What biaxial strain in the (100) plane gives HfTi2VS8 (Pmmm) the strain normal to the plane we are after

To find the biaxial strain in the (100) plane at which HfTi2VS8 (Pmmm) has a strain normal to the plane of −1.877 % (within 0.200 %), I did a series of PBE runs with the unnamed plane-wave code. Bear in mind that the only settings available for runs are -2, -1, +1 and +2 %.

At −1 %, the starting point, the result was 1.039 %. So far the value had come out too high. As a crystal that is stretched in a plane usually gets thinner across it, the sensible next step was +2 %, and that run gave −1.794 %. That falls within the tolerance, so no further runs were needed.